## Locating a wanted ionisation energy among films with (010) faces

The ionisation energy of 16 films with (010) faces is calculated one by one with PBEsol in Quantum ESPRESSO until one comes within 0.1 eV of 5.0 eV.

Values of the band gap for all candidates come from earlier calculations and are shown here.

| candidate | crystal structure | film | band gap (eV) |
|---|---|---|---|
| Al3Ga2InAs6(010) | Cm | 6.1 Å | 0.2 |
| BiSb3Te4Se2(010) | Cm | 4.2 Å | 1.2 |
| ZrTiPb2O6(010) | Amm2 | 16.0 Å | 2.4 |
| TaInO4(010) | P2/c | 11.6 Å | 3.1 |
| GaIn2AsP2(010) | Imm2 | 12.3 Å | 0.9 |
| MgZn2CdTe4(010) | Cm | 8.8 Å | 1.8 |
| HfSnO4(010) | Cmmm | 6.8 Å | 2.7 |
| Y2AlGaN4(010) | Cm | 7.0 Å | 1.6 |
| In2CuAuO4(010) | C2/m | 6.6 Å | 0.2 |
| Pb2O3(010) | Cmcm | 16.6 Å | 1.1 |
| V2O5(010) | Pmmn | 11.6 Å | 1.2 |
| NbNO(010) | P2_1/c | 7.5 Å | 0.8 |
| Al3SbAsP(010) | Cm | 8.2 Å | 1.0 |
| YTlBr4(010) | Cmmm | 10.5 Å | 3.1 |
| LaBO3(010) | Pnma | 5.1 Å | 3.6 |
| Bi2O3(010) | P2_1/c | 4.0 Å | 3.1 |

Among films with (010) faces, a larger band gap has mostly gone with a higher ionisation energy in earlier results, and the search uses this as a guide. Starting with Al3SbAsP(010), the calculation gives 5.3 eV. The result is too high. Turning to a smaller band gap, the next candidate is NbNO(010) (0.8 eV), which gives 3.2 eV. The result lies below the target. The next candidate therefore has a larger band gap: GaIn2AsP2(010), at 0.9 eV, which gives 5.0 eV. With this, the search has found the crystal it was looking for after three runs.